# Locating a required volume per atom among crystals of space group I-42d

From a set of 11 crystals of space group I-42d, a crystal with a volume per atom of 18.5 Å³, within 0.5 Å³, is to be found. For this, WC calculations in GPAW are carried out on one candidate after another. The mean atomic mass is already known for each candidate and is listed in the following table.

```
candidate,mean atomic mass (u)
LiInSe2,69.9
LiAlSe2,48.0
ZnGeP2,50.0
ZnSnSb2,106.9
LiBO2,12.4
CdSiAs2,72.6
CdSnSb2,118.7
SiSe2,62.0
Al2TeC,48.4
ZnSnP2,61.5
ZnSiP2,38.9
```

The choice of the next candidate is guided by earlier results for crystals of space group I-42d, in which a higher mean atomic mass is mostly accompanied by a larger volume per atom.

For LiBO2, the first candidate, the result is 7.3 Å³.

As the value is too low, a candidate with a higher mean atomic mass is selected, namely ZnSnP2, with 61.5 u. Its result is 22.3 Å³.

A straight line through the last two results puts the target at a mean atomic mass of about 49.1 u. Of the remaining candidates, Al2TeC comes closest (48.4 u), and it gives 18.5 Å³.

The result matches the target of 18.5 Å³ within the tolerance, so this crystal is the one sought, found after three runs.